The task was to identify which of 11 sheets that contain nickel has an ionisation energy of 6.73 eV within 0.03 eV. The ionisation energy was computed successively for individual candidates with PBEsol in VASP.

The following table gives the band gap of the candidates, taken from earlier calculations.

| candidate | band gap (eV) |
|---|---|
| MgNiCl4 | 1.14 |
| CoNi2Cl6 | 0.27 |
| NiH2O2 | 0.79 |
| MgNiBr3Cl | 0.81 |
| MnNiCl4 | 0.32 |
| NiCl2 | 0.93 |
| CdNi2Br6 | 0.81 |
| NiHgCl4 | 1.16 |
| NiRuCl6 | 0.41 |
| CdNi2Cl6 | 1.13 |
| MnNi2Cl6 | 0.53 |

For sheets that contain nickel, earlier results indicate that the ionisation energy is mostly higher where the band gap is larger. The search made use of this relation.

We began with NiRuCl6, for which the ionisation energy is 6.26 eV.

The value lies below the target. The next candidate, MnNi2Cl6, has a larger band gap of 0.53 eV and gives 6.03 eV.

Contrary to the rule of thumb, the result for MnNi2Cl6 moved away from the target, indicating that the band gap is not the only factor. As the result falls short of the target, we turned to a crystal with a larger band gap, namely NiH2O2 (0.79 eV), which yields 2.16 eV.

The value for NiH2O2 departs further from the target, against the expected trend, so the band gap evidently does not determine the outcome alone. With the value below the target, the search moved to NiHgCl4, a crystal with a larger band gap (1.16 eV), which gives 6.74 eV.

This agrees with the target of 6.73 eV within the tolerance, so this crystal is the one sought, identified after four runs.